Target: a formation energy of -0.495 eV/atom, tolerance 0.100 eV/atom, among 9 crystals of space group C2/m. The calculations use SCAN in VASP and treat one candidate at a time.

Each candidate already has a calculated volume per atom. The values are these:

\begin{tabular}{lr}
\hline
candidate & volume per atom (Å³) \\
\hline
Sr2TaBiO6 & 14.74 \\
Pb3Te2Se & 32.51 \\
Ba2TaBiO6 & 15.70 \\
Sn2Pb3Se5 & 28.31 \\
Pb2SO5 & 15.28 \\
Ge3Te2Se & 24.78 \\
WMoO6 & 12.86 \\
Nb2Mo3 & 16.37 \\
Ca2TaBiO6 & 13.88 \\
\hline
\end{tabular}

In crystals of space group C2/m, a larger volume per atom usually comes with a higher formation energy, according to earlier results. The search relies on this.

The candidate Sr2TaBiO6 goes first and gives -2.777 eV/atom. Since the value is too low, we choose Sn2Pb3Se5, whose volume per atom is larger at 28.31 Å³. Its result is -0.508 eV/atom. This crystal meets the target of -0.495 eV/atom. The search ends after two runs.